This search looked for the biaxial strain in the (100) plane that gave LiTaO3 (C2/c) a minimum direct gap of 4.09 eV, within 0.01 eV. The minimum direct gap was calculated with PBE, using SIESTA 5.4.2. We were able to run the calculations at -3, -2, -1 and 0 % and at no other settings.

A first run was made at 0 %. It gave 4.17 eV. With the first result too high at the outermost setting, only one direction was left to search. I then ran -2 %, and it gave 4.11 eV. From a straight line through the two most recent runs, the target lay at about -2.7 %. The next run was made at -3 %, the nearest available setting, and gave 4.09 eV. This result was close enough to the target of 4.09 eV, and the search was stopped after three runs.